The question is which of 9 crystals of space group P3m1 has a maximum zone-centre phonon frequency without LO shift of 201.44 cm⁻¹, within 10.00 cm⁻¹. The maximum zone-centre phonon frequency without LO shift is calculated with MACE-MPA-0 in MACE 0.3.16, for one candidate at a time. For each candidate, the bulk modulus is already known from earlier calculations. The following table gives these values.

| candidate | bulk modulus (GPa) |
|---|---|
| ZrTaNbO6 | 264 |
| Co8Ag3Ir3 | 184 |
| Mg2Cd2TeS3 | 45 |
| Ni7Si2Ge2 | 163 |
| HfTiVN3 | 245 |
| TaNb3N4 | 222 |
| Mn2TeSe | 39 |
| Mg2ZnS3 | 60 |
| Mg3Zn2CdSe6 | 48 |

Earlier work on crystals of space group P3m1 gives a rule. A higher bulk modulus mostly means a higher maximum zone-centre phonon frequency without LO shift. The search follows this rule.

The search starts with Mg2Cd2TeS3. It gives 341.77 cm⁻¹.

This is too high. So the next candidate should have a lower bulk modulus. It is Mn2TeSe, with a bulk modulus of 39 GPa. It gives 199.42 cm⁻¹.

This crystal fits. Two runs were made in all.